**Mean nearest-neighbour distance of SrHfTe6 (single layer) as a function of biaxial strain in its plane**

For SrHfTe6 (single layer), the question is which biaxial strain in its plane gives a mean nearest-neighbour distance of 3.0911 Å within 0.0020 Å. Each run is a PBEsol calculation in VASP. The entries for this crystal cover 0, +1, +2 and +4 % and no other settings.

First run: +1 %, giving 3.0662 Å. So far the value is too low. It is known that stretching a crystal usually moves its atoms apart. Accordingly +4 % is tried next and yields 3.0918 Å.

This is within the tolerance of the target, and the search ends after two runs. Interpolation between the runs puts the exact value of 3.0911 Å at about +3.92 %.